Calculations with PBEsol in CP2K were used to find the strain along [001] under uniaxial stress that brings the volume per atom of Cs2YAgCl6 (Fm-3m) to 30.161 Å³ within 0.030 Å³. The computed settings are restricted to 0, +1.5, +3 and +4.5 %.

At 0 %, the first calculation yields 29.780 Å³.

The value obtained so far is too low, and stretching a crystal usually gives it more volume. The search therefore moved to +3 %, where the result is 30.169 Å³.

With this result inside the tolerance, the search is complete. It required two runs.